The question here is the biaxial strain in the (10-10) plane at which the in-plane stress of AlInAsP (R3m) comes to 1.04 GPa, within 0.30 GPa. It is answered by calculations with PET-MAD-S 1.6 in UPET 0.3.1. Calculations can be done at -2, -1, +1 and +2 % and at no other setting.

The search begins at +2 %, with a result of 2.41 GPa.

It is known that more stretching needs more tensile stress. With the current value too high, the search continues at +1 %, which yields 1.22 GPa. This agrees with 1.04 GPa to within the tolerance, and the search is complete.